This search looks for the pressure that brings the product of resistivity and mean free path of Cu (fcc) to 6.54 ×10⁻¹⁶ Ω m² within 0.01 ×10⁻¹⁶ Ω m², using the unnamed code with r2SCAN. The set of settings that can be run is fixed to 0, 1.5, 3 and 4.5 GPa.

The first run, at 0 GPa, gives 6.59 ×10⁻¹⁶ Ω m².

With the first run at the end of the range already too high, every remaining candidate lies on one side. The workflow picks 3 GPa and obtains 6.51 ×10⁻¹⁶ Ω m².

A linear estimate from the last two runs suggests 1.9 GPa. The nearest setting on offer is 1.5 GPa, and it gives 6.55 ×10⁻¹⁶ Ω m².

That is close enough to 6.54 ×10⁻¹⁶ Ω m², and the search ends after three runs.

The table below lists every run described above, in the order they were carried out.

| pressure (GPa) | resistivity × mean free path (×10⁻¹⁶ Ω m²) |
|---|---|
| 0 | 6.59 |
| 3 | 6.51 |
| 1.5 | 6.55 |